Crystals that contain hafnium selected by their band gap

One by one, 10 crystals that contain hafnium are calculated with LDA in FLEUR, with the goal of finding a band gap of 0.36 eV within 0.03 eV. All calculations start from crystal structures that were first relaxed with PBE+D3(BJ).

The table below lists the mean atomic mass of each candidate, which is already known.

| candidate | mean atomic mass (u) |
|---|---|
| ZrHfSeS3 (P3m1) | 74.1 |
| Hf2TaSe3S3 (P3m1) | 96.8 |
| Hf2TeSeS2 (P3m1) | 104.6 |
| HfNCl (Pmmn) | 76.0 |
| Hf2Te3Se (P3m1) | 136.5 |
| Hf3PtS8 (P2/m) | 82.3 |
| Hf5SeS9 (P3m1) | 84.0 |
| HfSnSe4 (P2/m) | 102.2 |
| ZrHfSe2S2 (P-3m1) | 82.0 |
| Hf3Se2S4 (P3m1) | 91.3 |

Earlier results give a useful pointer here: among crystals that contain hafnium, those with a higher mean atomic mass tend, in most cases, to have a smaller band gap.

Starting with Hf2Te3Se, we obtain a band gap of 0.00 eV. This is too low, so a crystal with a lower mean atomic mass is chosen next: HfSnSe4, with a mean atomic mass of 102.2 u. It gives 0.00 eV. As the value is too low, the next candidate should have a lower mean atomic mass. For Hf3Se2S4, with 91.3 u, the calculation gives 0.35 eV. The search thus ends with this crystal, which matches the target of 0.36 eV within the tolerance. In total it took three runs.